The task is to find, among 15 crystals that contain germanium, a crystal with a maximum zone-centre phonon frequency without LO shift of 407 cm⁻¹ within 30 cm⁻¹. We use PBEsol in VASP 6.6.1 and treat the candidates one by one. The starting point is the mean nearest-neighbour distance of each candidate, which earlier calculations supply as follows.

<table>
<tr><th>candidate</th><th>structure</th><th>mean nearest-neighbour distance (Å)</th></tr>
<tr><td>TlAgGeF6</td><td>F-43m</td><td>2.0184</td></tr>
<tr><td>MgGeN2</td><td>Pna2_1</td><td>1.9128</td></tr>
<tr><td>ZrTaGe2</td><td>P4/mmm</td><td>2.6408</td></tr>
<tr><td>SiGeSn2O8</td><td>Cmmm</td><td>1.8646</td></tr>
<tr><td>MgGeSbN</td><td>P3m1</td><td>2.1208</td></tr>
<tr><td>In4GeP2Te</td><td>I-42m</td><td>2.6176</td></tr>
<tr><td>Si2Ge3Sn</td><td>Imm2</td><td>2.4290</td></tr>
<tr><td>Na2GeO3</td><td>Cmc2_1</td><td>1.9310</td></tr>
<tr><td>PdPtGe</td><td>Amm2</td><td>2.5026</td></tr>
<tr><td>GeSnO4</td><td>P-4m2</td><td>1.9262</td></tr>
<tr><td>Si5GeN8</td><td>F-43m</td><td>1.8347</td></tr>
<tr><td>MgGeAsN</td><td>P3m1</td><td>2.0514</td></tr>
<tr><td>ZrSi2GeO8</td><td>I-4</td><td>1.7217</td></tr>
<tr><td>Ge2Sn</td><td>I4_1/amd</td><td>2.5480</td></tr>
<tr><td>NbRhGe</td><td>half-Heusler</td><td>2.5577</td></tr>
</table>

The choice of the next candidate follows a trend seen in earlier results for crystals that contain germanium: a larger mean nearest-neighbour distance mostly comes with a lower maximum zone-centre phonon frequency without LO shift. The first candidate is NbRhGe, and its maximum zone-centre phonon frequency without LO shift comes out as 247 cm⁻¹. Since the result falls short of the target, the next candidate has a smaller mean nearest-neighbour distance. We take Si2Ge3Sn (2.4290 Å) and find 397 cm⁻¹. This crystal matches the target 407 cm⁻¹ and ends the search after two runs.